Calculations with PBE, performed in the unnamed code, are used to determine the share of Al replaced by Ga at which AlP (zinc blende) attains a density of 3.001 g/cm³, within 0.080 g/cm³. Runs are restricted to the settings 0, 25, 50, 75 and 100 %.

At 75 %, the first run yields 3.579 g/cm³. This value is too high, and a single run does not show which way to go. A second run is therefore made at 25 %, giving 2.728 g/cm³. A linear estimate from the last two runs places the target near 41 %. The closest available setting is 50 %, which gives 3.153 g/cm³. The target value, 3.001 g/cm³, falls between the results for 25 % and 50 %, which are neighbouring settings. Neither result lies within the tolerance, and the search therefore found no suitable setting. The setting 50 % comes closest, with 3.153 g/cm³, and a linear estimate places the target near 41 %.